Finding the biaxial strain in the (001) plane that gives MoB (Cmcm) the minimum optical phonon frequency we want

We run the unnamed code with PBEsol on MoB (Cmcm) and change the biaxial strain in the (001) plane until the minimum optical phonon frequency lands on 215.5 cm⁻¹, within 2.0 cm⁻¹. The runs are limited to -1.6, -0.8, 0, +0.8 and +1.6 %, and nothing in between.

Running first at 0 %, we get 205.0 cm⁻¹.

We're below the target, but with a single run we can't tell which direction helps. So we run at +0.8 % and get 193.6 cm⁻¹.

A straight line through our last two results says about -0.74 %. We pick -0.8 %, the setting nearest to it, and get 215.6 cm⁻¹.

We are within the tolerance now, so we can stop. In total it takes three runs.